Calculations with r2SCAN in the unnamed plane-wave code are used to track down the share of Ge replaced by Si at which the lattice parameter c of PdPtGe (Pm) comes to 6.62 Å, allowing a margin of 0.01 Å. Runs are available at 0, 33.3, 66.7 and 100 % and at no other settings.

A first calculation at 33.3 % yields 6.57 Å. Too low, then. With just one result there is no telling which way to turn, so the search tries 0 % next and obtains 6.62 Å. This result is close enough to the target of 6.62 Å, and the search stops.